**Films with (0001) faces selected by their work function**

The aim is to find, among 11 films with (0001) faces, a crystal with a work function of 3.275 eV, allowing 0.070 eV. Calculations with PBEsol in Quantum ESPRESSO 7.5 are done for one candidate after another. Earlier calculations give the mean nearest-neighbour distance of each candidate, as listed in the following table.

```
candidate       crystal structure                     film  mean nearest-neighbour distance (Å)
WPb2(0001)                 P6_222                   12.6 Å                               2.8553
Pd(0001)                      hcp                   11.4 Å                               2.7248
IrRu2(0001)             CdI2 type                   13.2 Å                               2.6354
TiAg(0001)                      –   9 Å, Ag at the surface                               2.7806
VSi2(0001)                 P6_222                    8.4 Å                               2.4616
YHf(0001)                       –  11 Å, Hf at the surface                               3.1554
LiFe6Ge4(0001)               R-3m                   19.1 Å                               2.4292
GaMo6Sn(0001)                   –   9 Å, Ga at the surface                               2.6457
Fe2Ni(0001)             CdI2 type                   12.1 Å                               2.3724
Y(0001)                         –   11 Å, Y at the surface                               3.4324
Li(0001)                      hcp                    5.0 Å                               2.9148
```

Earlier results for films with (0001) faces show that those with a larger mean nearest-neighbour distance mostly have a smaller work function. This trend guides the choice among the candidates. The first candidate is IrRu2(0001), and its work function comes out as 5.306 eV. As the value is too high, the next candidate should have a larger mean nearest-neighbour distance. For Y(0001), with 3.4324 Å, the calculation gives 3.318 eV. The search thus ends with this crystal, which matches the target of 3.275 eV within the tolerance. In total it took two runs.